This section looks for the strain along [0001] under uniaxial stress at which AlGaBi2 (P3m1) has a density of 6.48 g/cm³. A deviation of 0.01 g/cm³ is allowed. The calculations use PET-OMat-S in UPET. The set of possible settings is -4.5, -3, -1.5 and 0 %, and no others can be run.

The first calculation is at -3 %. The result is 6.43 g/cm³.

So far the result is too low. Since stretching a crystal usually lowers its density, the next setting should be -4.5 %. The run with -4.5 % gives 6.48 g/cm³. This result is within the tolerance of the target. The search ends here.